At which biaxial strain in the (0001) plane does the density of NbVC2 (P-6m2) reach 6.861 g/cm³, within 0.010 g/cm³? This question is answered by calculations with revPBE in GPAW. Runs are available at -3, -2, -1 and 0 % and at no other settings.

A first calculation is made at 0 %. The result is 6.792 g/cm³. It is known that stretching a crystal usually lowers its density. With the present value too low, the search therefore continues with −2 %, and the result is 6.942 g/cm³.

From the last two runs, a linear estimate gives about −0.9 %. The next run is made at −1 %, the setting closest to it, with the result 6.864 g/cm³. This agrees with the target of 6.861 g/cm³ within the tolerance, which concludes the search after three runs.

All of the runs discussed so far are collected in the following table, in the order of execution.

```
strain (%),density (g/cm³)
0,6.792
-2,6.942
-1,6.864
```